## Locating a wanted density among crystals that contain tungsten

The task is to find, among 9 crystals that contain tungsten, a crystal whose density lies within 0.3 g/cm³ of 7.3 g/cm³. Candidates are calculated one after the other with PBE in SIESTA 5.4.2. The following table lists the candidates and their mean atomic masses, which are already known.

```
candidate  structure  mean atomic mass (u)
WMo             Amm2                 139.9
Ta2WSi6         C222                  79.4
TiWO4           Pmmm                  49.3
ZrW3N4          P3m1                  87.3
TaW2Mo          Pmmm                 161.1
YTaW4          F-43m                 167.5
Zr2TiWSi8       C222                  53.2
Nb2WMoO8        Cmm2                  49.5
ReW3O12         Amm2                  58.1
```

For crystals that contain tungsten, earlier results indicate that the mean atomic mass and the density tend to rise together: a higher mean atomic mass mostly means a higher density. The choice of candidates follows this.

1. The search starts with YTaW4, which gives a density of 14.8 g/cm³.
2. With the value too high, a candidate with a lower mean atomic mass follows. Ta2WSi6, whose mean atomic mass is 79.4 u, gives 9.2 g/cm³.
3. A straight line through the last two results puts the target at a mean atomic mass of about 49.5 u. Of the candidates left, Nb2WMoO8 comes nearest (49.5 u), and it gives 7.0 g/cm³.

This result, 7.0 g/cm³ for Nb2WMoO8, lies within the tolerance, and the search ends after three runs.